Among 9 crystals of three elements, one with an effective hole mass of 0.38 mₑ, within 0.04 mₑ, is sought. Candidates are calculated one at a time with PBEsol in ABINIT.

For each candidate the band gap is known from earlier calculations and appears in the following table.

| candidate | structure | band gap (eV) |
|---|---|---|
| AlGa3H12 | R-3m | 0.574 |
| GaBN2 | P3m1 | 3.323 |
| CaZnO2 | R-3m | 2.785 |
| Sr2ZrO4 | I4/mmm | 3.161 |
| Ga4GeO8 | C2/m | 2.243 |
| ScAlO3 | R3c | 4.779 |
| LaScO3 | R-3c | 4.060 |
| Al3Ga2P5 | R3m | 1.430 |
| Nb2PbO6 | P-31m | 2.069 |

Earlier results for crystals of three elements show that those with a larger band gap mostly have a larger effective hole mass. The choice of candidate follows this rule.

The calculation for Al3Ga2P5, taken first, yields 0.28 mₑ. The result is too low, which points to a larger band gap. The next candidate is therefore Ga4GeO8, with a band gap of 2.243 eV, and it gives 2.99 mₑ. Since the result is too high, Nb2PbO6 is taken next, with its smaller band gap of 2.069 eV. It gives 0.66 mₑ. The search ends here. Its guiding rule and the values found so far require a band gap between 1.430 eV and 2.069 eV, a range that none of the untried candidates occupies. The closest value, 0.28 mₑ, was found for Al3Ga2P5.